**Tuning the pressure of Al2O3 (corundum) by isotropic strain**

This study addressed the isotropic strain required for a pressure of -9.5 GPa in Al2O3 (corundum), within 0.6 GPa. The pressure was calculated with PBE using the unnamed plane-wave code. Only the settings +0.75, +1.5, +2.25 and +3 % were available for the calculations.

The search began at +3 %, which gave -17.1 GPa. Because compressing the lattice raises the pressure and the last result was too low, the search proceeded to +1.5 %. This run gave -9.4 GPa. The target of -9.5 GPa was thus met within the tolerance, and no further runs were made.